Out of 9 crystals that contain germanium, we look for a crystal whose density comes to 15.2 g/cm³, allowing 0.3 g/cm³. Its density is computed candidate by candidate with PBE in GPAW. Below, the candidates are listed together with their mean atomic mass, which is already known.

| candidate | structure | mean atomic mass (u) |
|---|---|---|
| Pt2SiGe | Pmn2_1 | 123 |
| Ru4GeC3 | R3m | 64 |
| SiGeSnO6 | P1 | 35 |
| Hf4Ti2SiGeO16 | Pmmm | 49 |
| Pd4Pt2Ge3 | Amm2 | 115 |
| Mg3In3SiGe | Pm | 65 |
| W5Ge3 | I4/mcm | 142 |
| Ta2GeC | P-4m2 | 112 |
| Si3Ge5Sn2 | R3m | 68 |

Since earlier results for crystals that contain germanium show that a higher mean atomic mass mostly goes with a higher density, the mean atomic mass of each candidate serves as a guide in choosing which one to try. The search begins with Hf4Ti2SiGeO16, which yields 7.1 g/cm³. Since the value lies below the target, we turn to a crystal with a higher mean atomic mass, namely Pd4Pt2Ge3 with 115 u, and obtain 12.2 g/cm³. Because the last value is too low, the next candidate should have a higher mean atomic mass. W5Ge3, at 142 u, is chosen and yields 15.3 g/cm³. With that, the search is over, since this crystal matches the target within the tolerance after three runs.